Picking one of the crystals of 5 elements by its band gap

We look for a crystal with a band gap of 1.59 eV, within 0.10 eV. There are 14 crystals of 5 elements to choose from. Each candidate is calculated on its own, with mBJ in VASP. The structures used here come from an earlier relaxation with r2SCAN, which is another method.

Each candidate has a known mean atomic mass. You find it in the following table.

| candidate | mean atomic mass (u) |
|---|---|
| CaZrTiPbO6 (I-4) | 48.24 |
| BaZrHfSnO6 (I-4) | 62.17 |
| MgHfCdGeO6 (R3) | 48.38 |
| ZnAlInTe2S2 (C2) | 75.21 |
| Mg2GeSnAs2P2 (C2) | 56.47 |
| YScTaNbO8 (P2) | 44.64 |
| NaSrHfNbO6 (F-43m) | 47.80 |
| K2Na2H4SeS3 (Cm) | 25.28 |
| ZnAl2In2CdO8 (Imm2) | 42.10 |
| LaLu5ScAlO12 (Cm) | 63.88 |
| CaAgAuSiS4 (C2) | 62.66 |
| KSrZrNbO6 (P4/nmm) | 40.68 |
| NaCdAgSiS4 (I-4) | 49.95 |
| ZnAu2GeTe2Se2 (P1) | 118.14 |

For crystals of 5 elements, earlier results show that a higher mean atomic mass mostly goes with a smaller band gap. We use this to pick the next candidate. The first candidate is NaCdAgSiS4. The calculation gives 2.83 eV. The result is too high. Next comes a crystal with a higher mean atomic mass. We take ZnAlInTe2S2 (75.21 u) and get 1.80 eV. This is too high. So we pick a crystal with a higher mean atomic mass: ZnAu2GeTe2Se2, with 118.14 u. It gives 1.35 eV. We made three runs toward the target of 1.59 eV. None of them found the wanted crystal. By the search rule and these results, its mean atomic mass should be between 75.21 u and 118.14 u. There is no untried candidate in this range. The closest was ZnAlInTe2S2, with 1.80 eV.